Question: at which biaxial strain in the (001) plane does the bulk modulus of AlB2PN2 (I-4m2) reach 204.77 GPa, within 3.00 GPa? Calculations with PBEsol in Quantum ESPRESSO are used to answer it. For this search, runs are limited to -2.4, -1.2, 0, +1.2 and +2.4 %.

The first run, at 0 %, gives 216.68 GPa.

The result exceeds the target, and one run gives no direction. The second run, at +1.2 %, yields 204.03 GPa.

This is within the tolerance of the target, and the search stops after two runs.

By interpolation, the value would equal 204.77 GPa exactly at about +1.13 %.